The longitudinal speed of sound across crystals of space group C2/m: a search for a set value

Which of 13 crystals of space group C2/m has a longitudinal speed of sound of 4.487 km/s, within 0.200 km/s, is determined by calculating the longitudinal speed of sound of one candidate at a time with PET-OMat-S in UPET.

For each candidate, the mean atomic mass is known in advance. The values are as follows.

| candidate | mean atomic mass (u) |
|---|---|
| Ti6CN5 | 31 |
| GaSbO4 | 43 |
| CsLiAu2S2 | 100 |
| Na2LiBi3S6 | 73 |
| Fe3CoPt4 | 126 |
| Zn2CdC3N6 | 30 |
| ZrHf2C2N | 81 |
| Nb4C3N2 | 48 |
| NbAs2 | 81 |
| VCrB2 | 31 |
| TaPt5 | 193 |
| Ti2SiGe | 49 |
| Co3NiPd2O6 | 45 |

Earlier results for crystals of space group C2/m show that those with a higher mean atomic mass mostly have a lower longitudinal speed of sound. This guides the choice of candidates. The first calculation, for GaSbO4, gives 6.241 km/s. The result is too high. The next candidate therefore has a higher mean atomic mass: NbAs2, at 81 u, which gives 5.306 km/s. The last two results, taken on a straight line, reach the target at a mean atomic mass of approximately 114 u. The candidate closest to this value is Fe3CoPt4 (126 u), for which the result is 4.521 km/s. This lies within the tolerance, which identifies this crystal as the one sought.